What we set out to find was the pressure that brought the lattice parameter c of AuPdSn8 (C222) to 6.55 Å within 0.01 Å, using PBE calculations in VASP. Only the settings 0, 2, 4 and 8 GPa are admissible for the calculations.

Our first try was at 4 GPa, which came out at 6.43 Å.
At this point the value was too low. We knew that pressure usually shortens the lattice parameters, so we moved to 2 GPa, which gave 6.49 Å.
Going by a straight line through the two latest results, the target sat at roughly 0.0 GPa. The closest setting on offer was 0 GPa, which came out at 6.55 Å.
This result was close enough to the target of 6.55 Å, and the search ended after three runs.

For reference, this is every run we made, listed in the order we made them.

| pressure (GPa) | c (Å) |
|---|---|
| 4 | 6.43 |
| 2 | 6.49 |
| 0 | 6.55 |